Among 15 crystals of space group Pmmm, the search looks for a maximum instantaneous d-shell moment of 1.813 μB, within 0.060 μB. Each candidate receives its own calculation with PBEsol+DMFT in w2dynamics 1.1.5 on the bands of Quantum ESPRESSO 7.5. Before these calculations, a relaxation with r2SCAN fixed the crystal structures. DMFT describes the paramagnet at 600 K.

For each candidate, the maximum lasting d-shell moment is already known from earlier calculations:

```
candidate  max. lasting moment of a d shell (μB)
NiCuO2                                       1.8
Hf3TiN4                                      0.2
ZrTi3N4                                      0.1
Hf3VN4                                       2.1
AlIrWMo                                      0.1
TaNbW2                                       0.1
CoCuAgSn                                     0.5
NiCuAgSn                                     0.1
TiAl3                                        0.2
Al3Ni                                        0.1
CaMnO2                                       4.9
Hf3NbN4                                      0.1
VWB4                                         0.3
Ta3MoC4                                      0.1
PtIrWMo                                      0.1
```

Among crystals of space group Pmmm, a larger maximum lasting d-shell moment mostly goes with a larger maximum instantaneous d-shell moment, according to earlier results. The search uses this to choose candidates.

CaMnO2 comes first and gives 4.878 μB.

That is too high, so the next candidate has a smaller maximum lasting d-shell moment: CoCuAgSn, with a maximum lasting d-shell moment of 0.5 μB. It gives 1.446 μB.

Since the value lies below the target, the search picks NiCuO2, whose maximum lasting d-shell moment of 1.8 μB is larger. It gives 1.867 μB.

After three runs, NiCuO2 reaches the target with a value of 1.867 μB.